We look for the biaxial strain in the (001) plane at which WMoO6 (P4mm) has a density of 5.642 g/cm³, within 0.008 g/cm³. The runs use PET-OMAD-S in UPET. Runs can be carried out at -1, 0, +1 and +2 % and at no other setting.

The first run, at 0 %, gives 5.595 g/cm³.

The current result is too low. It is known that stretching a crystal usually lowers its density. The search therefore moves to -1 %, which yields 5.640 g/cm³.

The deviation from the target 5.642 g/cm³ is within the tolerance. The search ends here.